We look for the strain along [001] under uniaxial stress that brings the uniaxial stress of Si3SnO8 (P2/m) to 2.294 GPa. A deviation of 0.500 GPa is allowed. The method is rigid-ion Morse, in LAMMPS 22 Jul 2025. The available settings are -1.5, -0.75, +0.75 and +1.5 %, and no others.

At +1.5 %, the first run gives 4.840 GPa. The value so far is too high. We know that more stretching needs more tensile stress. So the next setting is +0.75 %. It gives 2.451 GPa. The value lies within the tolerance, so we stop.